Finding a target band gap among crystals that contain magnesium

Among 10 crystals that contain magnesium, one with a band gap of 2.7 eV ± 0.1 eV is to be found. LDA calculations in SIESTA 5.4.2 are made for one candidate at a time. The calculations were done on structures that had previously been relaxed with r2SCAN. The mean atomic mass is already known for each candidate and is listed below.

```
candidate	structure	mean atomic mass (u)
Mg2Cd3Ag3	P-6m2	89
Mg3Sn	P6_3/mmc	48
Mg2FeH6	Fm-3m	12
Mg2PdPt	Heusler	88
MgSn2PbTe4	Cmmm	122
Mg4Cl5F3	P-43m	28
Na2MgSiO4	C222_1	20
CsMg4AsN2	P4/mmm	42
Mg3AlGaO6	R3m	24
MgAg3	P6_3/mmc	87
```

For crystals that contain magnesium, earlier results indicate that the band gap is mostly smaller when the mean atomic mass is higher. This trend was applied when selecting candidates.

The search is started with Na2MgSiO4. Its band gap is found to be 3.7 eV.

The value lies above the target, and a candidate with a higher mean atomic mass is taken: Mg3Sn (48 u), which gives 0.0 eV.

The linear estimate from the last two results is a mean atomic mass of about 28 u. The remaining candidate nearest to that is Mg4Cl5F3, at 28 u, and it gave 3.3 eV.

The result is above the target. CsMg4AsN2, whose mean atomic mass is higher (42 u), is calculated next, and 0.4 eV is obtained.

Search outcome: no match. According to the guiding rule and the values computed so far, the wanted crystal should have a mean atomic mass in the range 28 u to 42 u. No candidate left untested falls within this range. The closest value, 3.3 eV, was given by Mg4Cl5F3.